Which of 16 crystals of three elements has a minimum direct gap of 6.04 eV, within 0.10 eV? To find out, we run MS2 calculations in GPAW, one candidate per run. These calculations start from structures relaxed earlier with another method, namely PBE. What we have to start with is the mean atomic mass of each one:

| candidate | structure | mean atomic mass (u) |
|---|---|---|
| Zn2As3I | C2/c | 80 |
| Y2MgS4 | P-6m2 | 47 |
| NaAu3O2 | P-3m1 | 108 |
| KAuF4 | I4/mcm | 52 |
| Ga4B3P7 | Cm | 38 |
| MgZnO2 | P3m1 | 30 |
| SnSiO4 | C2 | 35 |
| Pb2SeS | R-3m | 131 |
| LiIO4 | I4_1/a | 33 |
| Ga4SbAs3 | P-43m | 78 |
| AlInP2 | P-4m2 | 51 |
| AlCuTe2 | I-42d | 86 |
| AlInAs2 | P-4m2 | 73 |
| Ga4As3P | Cm | 67 |
| SnSiO4 | Cmmm | 35 |
| AlPO4 | I-4 | 20 |

Here is what guides the choice: among crystals of three elements, a higher mean atomic mass mostly goes with a smaller minimum direct gap, going by earlier results.

Starting with NaAu3O2, we get a minimum direct gap of 1.57 eV. The result lies below the target. The next candidate therefore has a lower mean atomic mass, namely AlPO4 at 20 u, and gives 6.09 eV. That matches 6.04 eV, so the search ends here after two runs.